**Finding the thickness of a film with (110) faces at which TaC (rock salt) reaches a chosen mean nearest-neighbour distance**

The aim is a mean nearest-neighbour distance of 2.174 Å for TaC (rock salt), within 0.003 Å, by changing the thickness of a film with (110) faces. Each setting was calculated with PET-MAD-S 1.6, using UPET. One thing to be aware of is that the setting cannot be varied freely. Runs are possible at 6.3, 7.9, 9.4 and 11 Å and at no other values.

A first run at 9.4 Å gives 2.163 Å. This is below the target. With only one point it is not clear in which direction to move, so I tried 11 Å next, which gives 2.175 Å. Since this is within the tolerance, the search is finished, with two runs in total.